At which biaxial strain in the (110) plane does the volume per atom of HfC (rock salt) come to 12.2 Å³, to within 0.1 Å³? We answer this question with r2SCAN calculations in VASP. The admissible settings for a run are -3, -1.5, 0, +1.5 and +3 %. No other values can be treated.

The first run, at 0 %, gives 12.4 Å³. Because stretching a crystal usually gives it more volume, a result that is too high tells us on which side of the current setting to look. The next run uses -3 % and yields 11.9 Å³. Drawing a straight line through the two most recent points, we expect the target at roughly -1.2 %. The closest setting we can use is -1.5 %. It gives 12.2 Å³. The result is within the tolerance, so the target of 12.2 Å³ is met and no further runs are needed.

The following table gathers the runs just described, arranged in the order in which they were performed.

```
strain (%)  volume per atom (Å³)
0                           12.4
-3                          11.9
-1.5                        12.2
```